### Data on Sc2AlInO6 (R3): minimum direct gap versus pressure

At which pressure does the minimum direct gap of Sc2AlInO6 (R3) come to 4.08 eV, within 0.01 eV? The question was answered with PBEsol calculations carried out in the unnamed plane-wave code. Runs are available at 0, 2, 4 and 6 GPa and at no other settings, which means the setting in question can only be one of these.

The first run, at 0 GPa, gives 3.85 eV. The first run sat at one end of the available settings, and its value came out too low. That left settings on one side only, so the search moved to 4 GPa, which gave 4.01 eV.

From a straight line through the last two runs, the target should be reached at about 5.8 GPa. The next run is therefore made at 6 GPa, the nearest setting available, and gives 4.08 eV. That is close enough to 4.08 eV to fall within the tolerance, and no further runs were needed.